# Screening of crystals that contain cobalt for a target density

Among 12 crystals that contain cobalt, a crystal with a density of 5.36 g/cm³, within 0.20 g/cm³, is sought. Candidates are calculated one after the other with LDA in GPAW.

The table below lists the known mean atomic mass of each candidate.

| candidate | structure | mean atomic mass (u) |
|---|---|---|
| Nb3Co3Si2Ge | P-6 | 65 |
| HfCo2Si2 | I4/mmm | 71 |
| AlCo2Pb2 | P-3m1 | 112 |
| Al2Co | antifluorite | 38 |
| CoPt | NiAs type | 127 |
| MnCo2 | CdI2 type | 58 |
| MgCoO2 | Pmmm | 29 |
| CoCu | WC type | 61 |
| Co4B3 | C2/c | 38 |
| MnFeCo | P3m1 | 57 |
| Al2Co | P-3m1 | 38 |
| Ti3Co3Si2Ge | P-6 | 50 |

In choosing candidates, use is made of earlier results for crystals that contain cobalt, in which a higher density was mostly found where the mean atomic mass was higher. A first calculation was made for CoPt, giving 16.54 g/cm³. The last result lies above the target, which points to a crystal with a lower mean atomic mass. MgCoO2, at 29 u, produces 5.44 g/cm³. With this result, the crystal sought is identified, and the search is stopped.